The question addressed is at which biaxial strain in the (0001) plane the in-plane stress of SiC (P6_3mc) comes to 5.5 GPa, within 1.0 GPa. It is answered with EDIP calculations in LAMMPS. Runs are restricted to -2.4, -1.2, +1.2 and +2.4 %.

The search is started at −1.2 %, where −6.3 GPa is obtained.

Because more stretching needs more tensile stress, and the value so far is too low, the search was moved to +1.2 %. A value of 5.9 GPa was found. The target of 5.5 GPa is thereby met within the tolerance. No further runs are needed.